Search over strain along [001] under uniaxial stress for a given volume per atom of Sr2HfNbO6 (P4/mmm)

This search determines the strain along [001] under uniaxial stress that gives Sr2HfNbO6 (P4/mmm) a volume per atom of 13.846 Å³ within 0.010 Å³. Each run is a PBE calculation in VASP 6.6.1. Results can be obtained for 0, +0.75, +1.5 and +2.25 %, and for no setting in between or beyond.

Starting at 0 %, the result is 13.790 Å³. So far the result is too low. It is known that stretching a crystal usually gives it more volume. This points to +0.75 % as the next setting, and it gives 13.853 Å³. This is within the tolerance, and the search ends here. The exact target of 13.846 Å³ lies at about +0.667 % when interpolated between the runs.